From 16 crystals that contain tin, a crystal with a maximum zone-centre phonon frequency without LO shift of 524.10 cm⁻¹, within 40.00 cm⁻¹, was sought. Each candidate was calculated individually with r2SCAN in VASP 6.6.1.

For each candidate, the bulk modulus was already available from earlier calculations and is listed here.

| candidate | structure | bulk modulus (GPa) |
|---|---|---|
| SnBi | rock salt | 51 |
| GeSnO4 | F-43m | 103 |
| YSn3 | Cu3Au type | 64 |
| SiSn | wurtzite | 64 |
| Mg4GeSn | P4/mmm | 51 |
| IrSn2 | fluorite | 131 |
| CdSnAs2 | I-42d | 56 |
| Si3SnO8 | Cmmm | 279 |
| SnAs | rock salt | 73 |
| GeSn | zinc blende | 56 |
| Si2SnPbO8 | Cmmm | 239 |
| Si3Sn | P-4m2 | 79 |
| NiAu2Sn | P4/mmm | 140 |
| Si3SnO8 | Pmmm | 278 |
| KSnSb | P6_3mc | 24 |
| Si7Sn | I-42m | 88 |

Earlier results for crystals that contain tin had shown a tendency for those with a higher bulk modulus to have a higher maximum zone-centre phonon frequency without LO shift as well, and the search made use of this. The search began with SiSn, which gave 348.91 cm⁻¹. The value was below the target. A crystal with a higher bulk modulus, GeSnO4 at 103 GPa, was calculated next and yielded 1045.64 cm⁻¹. A straight line through the last two results placed the target at a bulk modulus of about 74 GPa. Of the remaining candidates, SnAs came closest (73 GPa) and gave 82.50 cm⁻¹. From the last two results, a straight line indicated a bulk modulus of about 87 GPa. Of the crystals not yet calculated, Si7Sn (88 GPa) was closest and gave 505.59 cm⁻¹. This value agreed with the target of 524.10 cm⁻¹ within the tolerance, and the crystal was taken as the one sought.